Looking through crystals of space group C2/m for the right density of states near the Fermi level

Among 12 crystals of space group C2/m, I looked for one with a density of states near the Fermi level of 0.39 states/eV per atom, within 0.01 states/eV per atom, calculating one at a time with PW91 in VASP 6.6.1. For the geometries, I used structures relaxed with PBE. Below is the mean atomic mass of each candidate, which was known beforehand.

| candidate | mean atomic mass (u) |
|---|---|
| ZrHfN2 | 74.43 |
| CrCoB8 | 19.74 |
| Hf3TiN4 | 79.92 |
| MnCo | 56.94 |
| Ga4Ge3 | 70.97 |
| Pt4Ge3 | 142.60 |
| In4Sn | 115.60 |
| Ni3Sn4 | 92.99 |
| CrFeB8 | 19.43 |
| Ge3Sn4 | 98.96 |
| HfRuPb2O6 | 79.00 |
| Sr2HfRuO6 | 55.08 |

Earlier results for crystals of space group C2/m show that those with a higher mean atomic mass mostly have a higher density of states near the Fermi level as well, so I used that to guide the choice.

Ni3Sn4 came first and gave 0.44 states/eV per atom.

That is too high, so the next candidate needed a lower mean atomic mass: HfRuPb2O6, with 79.00 u. It gave 0.32 states/eV per atom.

Drawing a straight line through the last two points suggests a mean atomic mass of roughly 87.16 u. The closest remaining candidate is Hf3TiN4, at 79.92 u, which gave 0.38 states/eV per atom.

That puts it within the tolerance, so I stopped the search with this crystal.